For ScAlGa2O6 (Cm), I look for the pressure at which the minimum direct gap comes to 3.07 eV, within 0.03 eV, using PBE in ABINIT. I can run the calculations at 0, 2.5, 5 and 10 GPa and at no other settings.

Starting at 0 GPa, I get a value of 2.78 eV. A value below the target came from the very first run, which used an extreme setting. Only the settings on the opposite side are left, and 2.5 GPa is tried next, giving 2.93 eV. From the last two runs, a linear estimate gives about 4.8 GPa. The nearest available setting is 5 GPa, and there I get 3.07 eV. That is within the tolerance, and the search stops here.